For YCu (CsCl type), we search for the pressure that gives a Fermi velocity of 6.477 ×10⁵ m/s within 0.008 ×10⁵ m/s. The runs use SCAN in VASP. Calculations are available only at 0, 1, 2, 3 and 4 GPa.

The first run, at 0 GPa, gives 6.397 ×10⁵ m/s.
The search began at an end of the available settings. That result falls short of the target. The next candidate is 1 GPa, on the only side left. It yields 6.430 ×10⁵ m/s.
Drawing a straight line through the last two results points to about 2.4 GPa. At the nearest setting, 2 GPa, the result is 6.461 ×10⁵ m/s.
The direction is right. The step was not large enough, so we continue to 3 GPa. It gives 6.499 ×10⁵ m/s.
No setting meets the tolerance. The target of 6.477 ×10⁵ m/s lies between the results for 2 GPa and 3 GPa, two neighbouring settings. The closer one is 2 GPa, with 6.461 ×10⁵ m/s. A straight line between the two results reaches the target near 2.4 GPa.